We ask at which biaxial strain in the (0001) plane the density of MgGaInO4 (R3m) reaches 5.171 g/cm³, within 0.020 g/cm³, and answer this with PET-OMat-S calculations in UPET. Runs are available at -3, -1.5, 0, +1.5 and +3 % and at no other settings.

The first run, at 0 %, gives 5.351 g/cm³. The value so far is too high. Since stretching a crystal usually lowers its density, the next run moved to +1.5 %, which gave 5.262 g/cm³.

Following a straight line through the two most recent runs, we expect the target around +3.0 %. At +3 %, the nearest available setting, we obtain 5.176 g/cm³. This meets the target of 5.171 g/cm³ within the tolerance, which concludes the search.